Among 11 crystals of space group I4/mmm that contain vanadium, we look for a maximum zone-centre phonon frequency without LO shift of 234 cm⁻¹ within 20 cm⁻¹, computing each candidate with PET-MAD-S 1.6 in UPET. Before the search starts, we list the bulk modulus of each candidate from earlier calculations.

```json
[
  {"candidate": "V2In", "bulk modulus (GPa)": 142.17},
  {"candidate": "V2Al", "bulk modulus (GPa)": 144.82},
  {"candidate": "Ti2VC3", "bulk modulus (GPa)": 238.92},
  {"candidate": "Nb2VCN2", "bulk modulus (GPa)": 253.96},
  {"candidate": "TaV6", "bulk modulus (GPa)": 137.19},
  {"candidate": "V4Au5", "bulk modulus (GPa)": 155.22},
  {"candidate": "Ti2VCN2", "bulk modulus (GPa)": 253.60},
  {"candidate": "NbV2Mo2C5", "bulk modulus (GPa)": 261.37},
  {"candidate": "Ti3VC4", "bulk modulus (GPa)": 245.76},
  {"candidate": "V2Ga", "bulk modulus (GPa)": 150.43},
  {"candidate": "V3Pd2", "bulk modulus (GPa)": 166.92}
]
```

Earlier results for crystals of space group I4/mmm that contain vanadium show that those with a higher bulk modulus mostly have a higher maximum zone-centre phonon frequency without LO shift. This guides the choice of the next candidate.

The search opens with NbV2Mo2C5. Its maximum zone-centre phonon frequency without LO shift is 654 cm⁻¹. Since the result is too high, we go to a lower bulk modulus: V4Au5, at 155.22 GPa, gives 291 cm⁻¹. Drawing a straight line through the last two results, we expect the target at a bulk modulus of about 138.55 GPa. The nearest candidate left is TaV6 (137.19 GPa), which yields 243 cm⁻¹. The result lies within the tolerance. We take this crystal as the answer and end the search.